For PtS2 (single layer), the minimum direct gap depends on biaxial strain in its plane. Which value gives 1.82 eV, within 0.02 eV? PBEsol calculations in ABINIT decide. For this search, the available settings are 0, +1, +2 and +4 %. Values in between cannot be calculated.

We start at +2 %. The result is 1.71 eV. The result is too low. One run says nothing about direction. So 0 % is tried. The result is 1.87 eV. Draw a straight line through the last two results. It hits the target at about +0.6 %. We run the nearest setting, +1 %, and get 1.81 eV. The result matches 1.82 eV within the tolerance. We stop here.